LDA calculations in VASP 6.6.1, one candidate at a time, are used to find which of 11 crystals of space group R3m that contain selenium has a minimum direct gap of 0.44 eV to within 0.06 eV.

From earlier calculations, the formation energy of each candidate is known:

| candidate | formation energy (eV/atom) |
|---|---|
| InSe | -0.4765 |
| Zn5Se2S3 | -0.7880 |
| Ga4TeSe2S | -0.4880 |
| Sn4Se3S5 | -0.4335 |
| ZnHgSeS | -0.4687 |
| Zn5TeSe4 | -0.5897 |
| WSe2 | -0.5970 |
| In4TeSe2S | -0.4340 |
| Al4TeSe2S | -0.6180 |
| Al2TeSe | -0.4691 |
| Mg2SeS | -1.3684 |

The choice of candidates follows a trend seen earlier for crystals of space group R3m that contain selenium. Those with a higher formation energy mostly have a smaller minimum direct gap. Starting with Al4TeSe2S: 1.24 eV. Too high, so a crystal with a higher formation energy is next: Sn4Se3S5 (formation energy -0.4335 eV/atom). It gives 0.41 eV. Result for Sn4Se3S5: 0.41 eV, which meets the target.